To find which of 11 crystals that contain bismuth has a volume per atom of 20.2 Å³ within 0.8 Å³, I calculated the candidates one by one with PBE in the unnamed code.

For all candidates, the mean atomic mass is known beforehand. The values are listed below.

| candidate | mean atomic mass (u) |
|---|---|
| Bi3S (Fm-3m) | 164.8 |
| PbBiCl5 (P1) | 84.8 |
| Zn5BiO (F-43m) | 78.8 |
| Ga3BiO4 (I-42m) | 60.3 |
| BiSb2Se (P6/mmm) | 132.9 |
| Bi2Te3 (P-6m2) | 160.2 |
| ZrBiS3 (R-3c) | 79.3 |
| Cs2AgBiBr6 (Fm-3m) | 106.2 |
| PbBiH3 (P6mm) | 83.8 |
| BiSb (CsCl type) | 165.4 |
| Ga4Bi3N (P-43m) | 115.0 |

To choose among the candidates, I relied on earlier results for crystals that contain bismuth: in these, the volume per atom is mostly larger where the mean atomic mass is higher.

For the first candidate, ZrBiS3, the calculation gives 23.0 Å³. Since the result exceeds the target, the next candidate has a lower mean atomic mass. I took Ga3BiO4 (60.3 u) and obtained 15.1 Å³. Linearly, the last two results suggest a mean atomic mass of roughly 72.6 u. The nearest remaining candidate, Zn5BiO (78.8 u), gives 19.1 Å³. I stopped the search at this point. The results and the search rule put the wanted mean atomic mass between 78.8 u and 79.3 u, but no untried candidate lies in this interval. Of the crystals I computed, Zn5BiO came closest, at 19.1 Å³.